A search among crystals of space group Pm-3 for a given density: progress report

We are looking for a crystal among 13 crystals of space group Pm-3 whose density is 8.904 g/cm³, to within 0.100 g/cm³. Each candidate is calculated with PBEsol in VASP, one after the other.

The following table lists the mean atomic mass of each candidate, known before the search.

```
candidate	mean atomic mass (u)
V6FePt	70
Nb6AlBi	99
Nb6AlIn	87
Nb6InPt	108
Nb7Mo	93
Nb6AlPt	97
Zr6ZnNi	84
Nb6AlGa	82
Nb6AlSb	88
Nb6GaPt	103
W7Mo	173
Zr6ZnPd	90
NaDyPd6O8	60
```

Among crystals of space group Pm-3, a higher mean atomic mass has mostly gone together with a higher density in earlier results. That trend helps decide which candidate to try next.

The search begins with Nb6AlGa, with a density of 8.059 g/cm³.

That is too low, so the next candidate should have a higher mean atomic mass. We chose Zr6ZnPd, whose mean atomic mass is 90 u, and it gives 7.518 g/cm³.

Here the rule of thumb fails. Zr6ZnPd moves away from the target, so more than the mean atomic mass matters. Since the value is too low, we picked Nb6GaPt, which has a higher mean atomic mass of 103 u. The result is 10.156 g/cm³.

From a linear estimate through the last two points, the target corresponds to a mean atomic mass near 97 u. The closest candidate left is Nb6AlPt, at 97 u, which yields 9.579 g/cm³.

Too high. We therefore moved to a lower mean atomic mass and took Nb7Mo, with 93 u. It yields 8.837 g/cm³.

This crystal is the one we were looking for, so the search stops here.